**Search over pressure for a target minimum direct gap in CS2 (rutile)**

At which pressure does the minimum direct gap of CS2 (rutile) come to 2.971 eV, within 0.020 eV? r2SCAN+rVV10 calculations in the unnamed code were used to find out. Only the settings 0, 0.5, 1, 1.5 and 2 GPa were available for runs.

Run one was done at 2 GPa and gave 2.698 eV. The initial setting was at one end of the range, and the result was too low. All remaining candidates lay on one side of it. The next run used 1 GPa and gave 2.852 eV. The last two runs, joined by a straight line, indicated about 0.23 GPa. At 0 GPa, the closest available, the result was 3.103 eV. A linear estimate from the last two results put the target at about 0.53 GPa. The run was made at 0.5 GPa, the closest setting, and gave 2.961 eV. This satisfied the target value, 2.971 eV, within the tolerance. The search was stopped after four runs.